Which of 10 crystals that contain indium has a band gap of 2.741 eV, within 0.100 eV? We calculate the band gap for one candidate at a time, using PBE in GPAW. The relaxation of the structures was done beforehand, with LDA.

For each candidate, the mean atomic mass is known in advance. The values are listed here.

| candidate | mean atomic mass (u) |
|---|---|
| AlInTe3 (P6_3/mmc) | 104.92 |
| ScGaIn2O6 (R3) | 44.03 |
| In4Sb2AsP (Ama2) | 101.09 |
| Sc3In2N5 (Immm) | 43.45 |
| Ga7InP8 (P3m1) | 53.17 |
| GaIn3As4 (P-43m) | 89.23 |
| Li2InCl5 (I4/m) | 38.24 |
| AlGaIn4N6 (P3m1) | 53.34 |
| ScInN2 (C2/m) | 46.95 |
| Ga3In2AuAs6 (P3m1) | 90.44 |

Earlier results for crystals that contain indium show a trend. Those with a higher mean atomic mass mostly have a smaller band gap. I used this to choose the next candidate.

The first candidate is Sc3In2N5. Its band gap comes out as 1.015 eV.

Since the result is too low, we look for a lower mean atomic mass. Li2InCl5 has 38.24 u. Its result is 2.752 eV.

That matches the target of 2.741 eV within the tolerance. The search ends with this crystal.